## The minimum direct gap of Ti2ZnGeO6 (R3) as a function of the biaxial strain in the (0001) plane

This search aims to find the biaxial strain in the (0001) plane at which Ti2ZnGeO6 (R3) attains a minimum direct gap of 2.1 eV, to within 0.1 eV, using mBJ calculations in VASP 6.6.1. The crystal structures used here had been relaxed beforehand with a different method, r2SCAN. Because the runs could be performed only at -3, -2, -1 and 0 %, the search for the wanted value is restricted to these settings.

The search opens with a run at -1 %, which gives 1.9 eV. The value is too low. Because one run cannot indicate the direction, a second one at -3 % is needed, and it gives 1.7 eV. The previous step moved away from the target, so we turn to 0 %, on the opposite side, which yields 2.1 eV. This meets the target of 2.1 eV within the tolerance, and the search stops.